This search looks for the biaxial strain in the (11-20) plane at which Nb5VN6 (P-6m2) has an in-plane stress of 5.84 GPa, within 1.00 GPa. Each run uses PBE in Quantum ESPRESSO 7.5. Runs are available only at -2, -1, +1 and +2 %.

Run one is at −1 % and gives −6.66 GPa. So far the result is too low. Because more stretching needs more tensile stress, the search moved to +1 %. That run gave 6.14 GPa. The search finished after two runs. The last result is within the tolerance. Interpolation between the runs puts an exact 5.84 GPa at about +0.95 %.